Choosing the pressure that gives LaAgSb2 (P4/nmm) a wanted Young's modulus

The question is at which pressure the Young's modulus of LaAgSb2 (P4/nmm) reaches 111 GPa, within 2 GPa. Calculations with PET-OMAD-S in UPET answer it. Calculations are available only at 0, 2, 4 and 8 GPa.

The first run is at 0 GPa. It gives 75 GPa.

The first run was made at a setting at one end of the range, and its value was too low, so only settings on one side remain. The next run therefore uses 2 GPa, which gives 83 GPa.

Drawing a straight line through the last two results gives about 9.0 GPa for the target. The nearest setting available is 8 GPa. It yields 112 GPa.

The result falls inside the tolerance. The search is complete.